At which thickness of a film with (11-20) faces does the work function of Nb2CN (R-3m) reach 4.083 eV, give or take 0.010 eV? Calculations with PBEsol in Quantum ESPRESSO 7.5 can answer that. Results can be obtained for 4.7, 6.3, 7.8 and 9.4 Å and nothing in between.

At 9.4 Å, the first calculation comes out at 3.824 eV.

The opening run sat at one end of the range of settings, and its value was too low. With only one direction left to explore, we move to 6.3 Å, which produces 3.871 eV.

This is closer, but not there yet. The next run goes further, to 4.7 Å, and gives 4.078 eV.

With this result inside the tolerance, the search is complete after three runs.